For ZrHfSnS6 (P3m1), the question is which biaxial strain in the (0001) plane brings the minimum direct gap to 1.395 eV within 0.010 eV. Calculations with PBE+D3(BJ) in GPAW were used to find out. Only a fixed set of settings was available for the calculations, namely 0, +0.75, +1.5 and +2.25 %, so the answer has to be one of these.

At 0 %, the first calculation gives 1.520 eV.
The first run used the setting at one end of the available range, and the value it gave was too high. This meant that only the settings on one side of it were left to try, so the next run used +0.75 %, which gave 1.455 eV.
A straight line through the last two runs reaches the target at about +1.44 %. The nearest available setting is +1.5 %, which gives 1.391 eV.
This is within the tolerance, so the search ended here.